The task is to bring the density of Al2Cu (I4/mcm) to 7.52 g/cm³, within 0.20 g/cm³, by changing the share of Al replaced by Sn. Each run is a PBEsol calculation in the unnamed code. The choice is limited to 0, 25, 50, 75 and 100 %. A run at a setting in between is not possible.

We begin with 25 % and obtain 5.72 g/cm³. The result is too low, and one run cannot tell us which way to move. At 0 % we get 4.50 g/cm³. This moved away from the target. The next run is at 75 %, on the other side. The result is 7.50 g/cm³. The result lies within the tolerance of the target value. We stop.

The following table collects the runs described above. The first run made is at the top.

```
share replaced (%)  density (g/cm³)
25                             5.72
0                              4.50
75                             7.50
```